## Finding a match in bulk modulus among crystals of space group Pm-3m that contain chlorine

Among 12 crystals of space group Pm-3m that contain chlorine, I looked for one with a bulk modulus of 17.96 GPa, give or take 1.00 GPa. Each candidate was calculated separately with PBEsol in VASP. These are the mean nearest-neighbour distance values from earlier calculations, one per candidate:

| candidate | mean nearest-neighbour distance (Å) |
|---|---|
| LiAg3Cl4 | 2.701 |
| Ca3AsCl3 | 2.846 |
| Cs3KCl4 | 3.394 |
| K4Cl3F | 3.047 |
| Na4Br3Cl | 2.922 |
| K3AgCl4 | 3.011 |
| KNa3Cl4 | 2.905 |
| Ba3SrCl8 | 3.055 |
| Li4I3Cl | 2.874 |
| Ca3SbCl3 | 2.944 |
| K4HCl3 | 3.084 |
| Cs4Cl3F | 3.373 |

The earlier results for crystals of space group Pm-3m that contain chlorine point to a trend: a larger mean nearest-neighbour distance mostly goes along with a lower bulk modulus. That's what guides the choice here.

1. The first candidate is Li4I3Cl, and its bulk modulus comes out at 24.30 GPa.
2. That's above the target. Next is K3AgCl4, whose mean nearest-neighbour distance is larger at 3.011 Å, and it gives 24.14 GPa.
3. Too high. Moving to a larger mean nearest-neighbour distance, the next candidate is K4HCl3 (3.084 Å), which gives 17.90 GPa.

This one meets the target of 17.96 GPa, so the search ends here after three runs.